## Maximum zone-centre phonon frequency without LO shift screening of crystals of four elements

We calculate the maximum zone-centre phonon frequency without LO shift of 11 crystals of four elements one by one with RPBE in SIESTA until one lands within 30.0 cm⁻¹ of 864.1 cm⁻¹. Earlier calculations supply the bulk modulus for every candidate. The table collects these values.

| candidate | structure | bulk modulus (GPa) |
|---|---|---|
| GaInBiAs | Pmm2 | 37.17 |
| Cs2TaNbO6 | P4/mmm | 151.02 |
| Na2TaNbO6 | P4/mmm | 182.30 |
| RbPb2PBr2 | P-6m2 | 24.65 |
| MgZnCd2O4 | Pm | 105.51 |
| YPbPS | P4/mmm | 64.87 |
| ZnHgSeS | R3m | 56.36 |
| ScGaCu2O4 | P-3m1 | 124.87 |
| GaInCu2O4 | P-3m1 | 111.22 |
| ZnHgTeSe | R3m | 37.73 |
| TaNbAg2O6 | R3 | 119.58 |

Earlier results for crystals of four elements show that a higher bulk modulus mostly goes with a higher maximum zone-centre phonon frequency without LO shift. This guides the choice of the next candidate. The first calculation, for MgZnCd2O4, returns a maximum zone-centre phonon frequency without LO shift of 503.2 cm⁻¹. To raise the value, we pick a crystal with a higher bulk modulus, Na2TaNbO6 at 182.30 GPa. It gives 842.1 cm⁻¹. This crystal fits the target of 864.1 cm⁻¹, and the search stops here.